### Identifying a crystal with a specified longitudinal speed of sound among crystals of three elements

The aim is to find which of 13 crystals of three elements has a longitudinal speed of sound of 6.76 km/s, within 0.20 km/s. The longitudinal speed of sound is calculated for one candidate at a time with PBE in VASP.

The following table gives the volume per atom of every candidate. These values come from earlier calculations.

```
candidate         structure  volume per atom (Å³)
MgZn3Se4              P-43m                24.410
Cr2CdSe4             spinel                22.913
In3AsP2                P3m1                27.491
B2AsN                 P-4m2                 9.674
NbVSi2                 Pmmm                14.503
SrTiO3     cubic perovskite                12.244
Li2ZrN2               P-3m1                10.232
CsRbCl2                R-3m                40.858
Al2RhIr              P4/mmm                13.617
MgIn2O4              spinel                13.241
Zn2TeS                  R3m                24.735
Ni3PbC                Pm-3m                12.381
GaAlSb2              Pmn2_1                30.119
```

Earlier results for crystals of three elements show that those with a larger volume per atom mostly have a lower longitudinal speed of sound. This was used to guide the choice.

Cr2CdSe4 is calculated first. Its longitudinal speed of sound is 4.26 km/s. Too low a value calls for a smaller volume per atom. The next candidate, Li2ZrN2 with 10.232 Å³, gives 8.13 km/s. From the last two results, a linear estimate gives roughly 14.721 Å³ for the volume per atom. The candidate left that comes nearest is NbVSi2 (14.503 Å³). It gives 6.84 km/s. With this result the search is complete: this crystal is the one required.